We search 17 films that contain arsenic for one with an ionisation energy of 5.702 eV, within 0.040 eV, and calculate the ionisation energy with r2SCAN in VASP for one candidate at a time.

Earlier calculations give the mean nearest-neighbour distance for each candidate, as the table lists.

| candidate | crystal structure | film | mean nearest-neighbour distance (Å) |
|---|---|---|---|
| In3As2P(100) | Imm2 | 4.3 Å | 2.533 |
| BaAgAs(11-20) | P6_3/mmc | 11.4 Å | 2.829 |
| Tl3AsSe3(11-20) | R3m | 9.8 Å | 2.683 |
| Al3GaBiAs3(11-20) | R3m | 6.2 Å | 2.481 |
| Al3BiSbAs(11-20) | P3m1 | 6.4 Å | 2.572 |
| AlAs(11-20) | wurtzite | 10.0 Å | 2.429 |
| AlGa3As3P(010) | Cm | 7.9 Å | 2.386 |
| In5Sb3As2(11-20) | R3m | 4.5 Å | 2.695 |
| AlIn2As3(010) | Imm2 | 18.9 Å | 2.520 |
| Ga2In2SbAs3(010) | Cm | 4.2 Å | 2.487 |
| Ga2AsN(11-20) | R3m | 3.6 Å | 1.992 |
| Al2SbAs(11-20) | P3m1 | 8.4 Å | 2.484 |
| GaB2As3(100) | Imm2 | 3.6 Å | 2.060 |
| LaAsTe(010) | Pnma | 4.1 Å | 2.776 |
| AlGa2As2P(010) | Imm2 | 11.9 Å | 2.384 |
| Al2Ga3As5(100) | I-4m2 | 4.0 Å | 2.388 |
| Al2InBi2As(010) | Cm | 8.9 Å | 2.584 |

Earlier results for films that contain arsenic show that those with a larger mean nearest-neighbour distance mostly have a lower ionisation energy, and this guides the choice.

The search begins with GaB2As3(100). Its ionisation energy is 5.502 eV.

We are below the target and move to a smaller mean nearest-neighbour distance: Ga2AsN(11-20), at 1.992 Å, yields 5.689 eV.

This is the crystal in question, and the search ends after two runs.